This section searches 9 crystals of space group I-42d that contain tin for a formation energy of 0.325 eV/atom, within 0.030 eV/atom. Calculations are done individually with GPAW, using PBE.

Values of volume per atom for each candidate, from earlier calculations, are listed below.

| candidate | volume per atom (Å³) |
|---|---|
| CuSnP2 | 21.7 |
| MgSnP2 | 25.5 |
| SnO2 | 23.0 |
| ZnSnAs2 | 26.2 |
| CuSnAs2 | 24.7 |
| GeSnN2 | 14.8 |
| ZnSnSb2 | 32.4 |
| Ge2SnN4 | 12.8 |
| SiGe2Sn | 25.6 |

Among crystals of space group I-42d that contain tin, a larger volume per atom has mostly been found together with a lower formation energy in earlier results. This trend is used to select candidates.

Starting with MgSnP2, the result is −0.344 eV/atom. Since the value is below the target, GeSnN2 is chosen next for its smaller volume per atom of 14.8 Å³. It yields 0.380 eV/atom. The result exceeds the target. The next candidate has a larger volume per atom: CuSnP2 (21.7 Å³), which gives −0.031 eV/atom. The search terminates here, after three runs, with no crystal found. The current results, read against the search rule, indicate a volume per atom between 14.8 Å³ and 21.7 Å³ for the wanted crystal. No remaining candidate has a volume per atom within these limits. The closest computed value was 0.380 eV/atom, for GeSnN2.